## Finding the strain along [111] under uniaxial stress that gives ZnS (zinc blende) the wanted minimum optical phonon frequency

For ZnS (zinc blende), the task is to tune the strain along [111] under uniaxial stress until the minimum optical phonon frequency is 272.4 cm⁻¹ to within 0.6 cm⁻¹. The calculations were done with PET-MAD-S 1.6 in UPET. For reference, the setup only allows runs at -2, -1, +1 and +2 %.

The first setting tried is −2 %, which gives 279.4 cm⁻¹.

Since the first run used an extreme setting and its value was too high, the search can only move one way from there. The next run, with +1 %, gave 272.7 cm⁻¹.

This one is inside the tolerance, which ends the search.